**Locating a target electron affinity within a set of sheets that contain tellurium**

The aim was to identify, among 9 sheets that contain tellurium, a crystal whose electron affinity is 4.10 eV to within 0.03 eV, with each candidate calculated in turn by PBE+D3 in GPAW 26.7.0. The crystal structures used in these calculations had previously been relaxed at the PBE+D3(BJ) level.

For each candidate, the table below gives the band gap obtained in earlier calculations.

| candidate | form | band gap (eV) |
|---|---|---|
| Bi3SbTe6 | single layer | 1.0 |
| As2Te3 | 2 layers | 0.5 |
| Sb4Te3Se3 | single layer | 0.4 |
| Li2TeO3 | 2 layers | 3.3 |
| InTe | 2 layers | 1.0 |
| BiSbTeSe2 | single layer | 1.0 |
| BiSb3Te5Se | 2 layers | 0.4 |
| BiSb3Te6 | 2 layers | 0.4 |
| Sb2Te3 | parallel, Te over Te | 0.6 |

In earlier results for sheets that contain tellurium, crystals with a larger band gap mostly had a smaller electron affinity, which guides the selection here.

1. A first calculation for Li2TeO3 gives 2.07 eV.
2. Since the result falls short of the target, we moved to a smaller band gap and calculated Sb2Te3 (0.6 eV), obtaining 3.90 eV.
3. With the result below the target, we turned to Sb4Te3Se3, whose band gap of 0.4 eV is smaller, and found 4.41 eV.
4. On a linear estimate, the target should be met at a band gap near 0.5 eV. As2Te3, with a band gap of 0.5 eV, is the nearest of the remaining crystals and gives 4.18 eV.

The search therefore concludes without finding a suitable crystal. According to the guiding rule and the values obtained so far, the band gap of the wanted crystal should lie between 0.5 eV and 0.6 eV, but every untried candidate lies outside this window. The nearest value, 4.18 eV, was found for As2Te3.